At which pressure does the lattice parameter c of TaNb3N4 (P2_1/m) come to 6.957 Å, within 0.005 Å? Calculations with SevenNet-l3i5 in SevenNet answer this. Runs are available only at the following settings: 0, 3, 6 and 12 GPa.

The search starts at 12 GPa, which gives 6.889 Å. The value so far is too low. Since pressure usually shortens the lattice parameters, the next setting to try is 3 GPa, and it gives 6.948 Å. That moved in the right direction, though not far enough. The next run, at 0 GPa, gives 6.971 Å. No setting meets the tolerance. The target of 6.957 Å lies between the results for 0 GPa and 3 GPa, but neither is close enough. The closest is 3 GPa, with 6.948 Å. A straight line between the two results reaches 6.957 Å at about 1.8 GPa.